Goal: an electron affinity of 3.97 eV for Mg3Zn2O5 (C2/m), within 0.01 eV, set by thickness of a film with (100) faces. All runs are PBEsol calculations in VASP 6.6.1. Only the following settings are available for runs: 4.3, 8.7, 13 and 17.3 Å.

A first calculation at 4.3 Å yields 4.08 eV.

The first run already used a setting at the end of the range, and its value came out too high. That leaves only the settings on one side of it, so the next run uses 13 Å. It gives 3.97 eV.

This is close enough to 3.97 eV. The search is complete.